Calculations with r2SCAN+rVV10, run in the unnamed plane-wave code, were used to find the biaxial strain in the (110) plane that brings the Fermi velocity of CoSi2 (fluorite) to 7.347 ×10⁵ m/s, allowing a deviation of 0.030 ×10⁵ m/s. Calculations for this entry are available only at 0, +1, +2 and +3 %.

Starting at 0 %, the calculation gives 7.880 ×10⁵ m/s. Too high at the extreme setting, so the next run moves inward. At +2 % the result is 7.551 ×10⁵ m/s. By a linear estimate from the last two runs, the target should lie near +3.2 %. Using the closest available setting, +3 %, gives 7.328 ×10⁵ m/s. This meets the target of 7.347 ×10⁵ m/s within the tolerance, and the search is complete.